This search runs through 11 films with (100) faces that contain oxygen to find an ionisation energy of 6.90 eV, allowing 0.10 eV. Calculations with AM05 in SIESTA are done for one crystal at a time. Relaxation of the structures was done separately, with PBEsol, before the present calculations. For each candidate, the band gap is already available from previous calculations.

| candidate | crystal structure | film | band gap (eV) |
|---|---|---|---|
| InHO2(100) | Pmn2_1 | 4.9 Å | 1.450 |
| NbMnO4(100) | I-4m2 | 3.9 Å | 0.925 |
| HfO2(100) | P4_2/nmc | 3.6 Å | 3.910 |
| Ba2Mn2Se2OF2(100) | I4/mmm | 4.2 Å | 0.482 |
| SiO2(100) | rutile | 18.9 Å | 4.463 |
| HfTiO4(100) | P2_1 | 9.7 Å | 2.349 |
| Ba2CaB2O6(100) | C2/m | 4.2 Å | 2.671 |
| Zn2GeSn2O8(100) | C2/m | 5.2 Å | 2.238 |
| NbCrO4(100) | I-4m2 | 7.7 Å | 0.216 |
| BaCaZr2O6(100) | Imm2 | 11.7 Å | 3.786 |
| ZrHfO4(100) | Cmmm | 6.8 Å | 3.949 |

In earlier results for films with (100) faces that contain oxygen, the band gap and the ionisation energy mostly rise together: a larger band gap comes with a higher ionisation energy. The search uses this. NbCrO4(100) is calculated first and gives an ionisation energy of 4.78 eV. This is too low, so a crystal with a larger band gap is next: Zn2GeSn2O8(100), with 2.238 eV. It gives 6.86 eV. This is the crystal sought. The search ends after two runs.